# Identification of a crystal with a given electron affinity among films with (010) faces

The question is which of 12 films with (010) faces has an electron affinity of 1.76 eV, within 0.10 eV. The electron affinity is calculated for one candidate at a time with PBE0@PBE in GPAW 26.7.0. The geometries on which these values rest were obtained by relaxation with r2SCAN. Earlier calculations provide the band gap for all candidates. These values are collected below.

| candidate | crystal structure | film | band gap (eV) |
|---|---|---|---|
| CsBaI3(010) | Pnma | 5.2 Å | 5.8 |
| TlAgSe(010) | Pnma | 11.5 Å | 2.2 |
| Cd4PbS5(010) | C2/m | 3.9 Å | 3.5 |
| Si2Ge3Sn(010) | Imm2 | 18.2 Å, H-capped | 1.8 |
| Pb3Se2S(010) | Immm | 12.1 Å | 2.4 |
| Sr3P4(010) | Fdd2 | 12.9 Å | 2.2 |
| RbK2Cl3(010) | Immm | 12.7 Å | 6.9 |
| HgP4(010) | P2_1/c | 13.0 Å | 1.7 |
| SiGe5(010) | Imm2 | 18.2 Å, H-capped | 1.8 |
| KClO3(010) | P2_1/m | 5.6 Å | 7.7 |
| Al2GaInSbAs3(010) | Cm | 6.2 Å | 1.6 |
| Nb2O5(010) | Pmmn | 19.3 Å | 3.9 |

Earlier results for films with (010) faces show that those with a larger band gap mostly have a smaller electron affinity. This guides the choice of the next candidate.

For Nb2O5(010), the first candidate, the calculation gives 3.51 eV. The value lies above the target. Choosing a larger band gap, the next candidate is RbK2Cl3(010) at 6.9 eV, giving 0.67 eV. By a linear estimate, the target corresponds to a band gap of about 5.7 eV. The candidate nearest to this, CsBaI3(010) at 5.8 eV, yields 1.73 eV. The crystal sought has thereby been found, after three runs in total.